The aim is to find which of 11 films with (010) faces has a minimum direct gap of 4.71 eV, to within 0.20 eV. The minimum direct gap is calculated for one candidate at a time with PBEsol in GPAW 26.7.0. The candidates and their mean nearest-neighbour distance, as obtained in earlier calculations, are tabulated below.

```
candidate          crystal structure                    film  mean nearest-neighbour distance (Å)
Cd3Te2Se(010)                   Imm2                   6.7 Å                                 2.67
GaIn3Sb2As2(010)                  Cm                   8.8 Å                                 2.59
Cd2BiAs(010)                       –  8 Å, Bi at the surface                                 2.70
KCSN(010)                       Pbcm                   9.9 Å                                 1.70
ZrO2(010)                       Pnma                   8.0 Å                                 1.95
Ge3Sn2Te3Se2(010)                 Cm                   4.2 Å                                 2.71
Na2SO4(010)                     Fddd                   4.9 Å                                 1.73
In3Sb2P(010)                    Imm2                  20.1 Å                                 2.64
AlGaSe3(010)                      Cm                   7.6 Å                                 2.38
PbF2(010)                       Pnma                   7.7 Å                                 2.33
Al4As3P(010)                      Cm                   9.9 Å                                 2.40
```

For films with (010) faces, previous results indicate that the minimum direct gap is mostly smaller where the mean nearest-neighbour distance is larger, and the search makes use of this. First to be calculated is In3Sb2P(010), with a minimum direct gap of 0.17 eV. With the value below the target, a candidate with a smaller mean nearest-neighbour distance is needed, and Na2SO4(010) (1.73 Å) gives 4.62 eV. This meets the target of 4.71 eV to within tolerance, and the search among the crystals ends.